**Search among crystals that contain chlorine for a target maximum zone-centre phonon frequency without LO shift**

Calculations with SevenNet-l3i5 in SevenNet 0.13.0 are made for one candidate at a time, to find which of 9 crystals that contain chlorine has a maximum zone-centre phonon frequency without LO shift of 337.1 cm⁻¹ within 7.0 cm⁻¹. For each candidate, the volume per atom from earlier calculations is shown in the table.

```json
[
  {"candidate": "Cs2RbCl3", "structure": "I4/mmm", "volume per atom (Å³)": 42.5},
  {"candidate": "NaBiCl2F2", "structure": "P4mm", "volume per atom (Å³)": 18.0},
  {"candidate": "K2CuSbCl6", "structure": "Fm-3m", "volume per atom (Å³)": 27.6},
  {"candidate": "Rb2ZnCuCl6", "structure": "P-3m1", "volume per atom (Å³)": 26.4},
  {"candidate": "Sc2Co2N3Cl3", "structure": "P-6m2", "volume per atom (Å³)": 15.8},
  {"candidate": "CuBiCl4", "structure": "Cmmm", "volume per atom (Å³)": 27.6},
  {"candidate": "Li5Br4Cl", "structure": "I4/mmm", "volume per atom (Å³)": 20.3},
  {"candidate": "Na6BrCl5", "structure": "Cmmm", "volume per atom (Å³)": 23.8},
  {"candidate": "K5Br4Cl", "structure": "I4/mmm", "volume per atom (Å³)": 36.8}
]
```

Among crystals that contain chlorine, a lower maximum zone-centre phonon frequency without LO shift is mostly seen where the volume per atom is larger, according to earlier results. This guides the selection.

A maximum zone-centre phonon frequency without LO shift of 177.1 cm⁻¹ is obtained for the first candidate, Na6BrCl5.

As the value is too low, Sc2Co2N3Cl3 is calculated next, its volume per atom being smaller at 15.8 Å³. The result is 722.5 cm⁻¹.

Linear estimation from the last two results gives a volume per atom of about 21.5 Å³. The nearest remaining candidate, Li5Br4Cl (20.3 Å³), is calculated and gives 335.2 cm⁻¹.

This crystal is therefore the one sought, and the search is ended.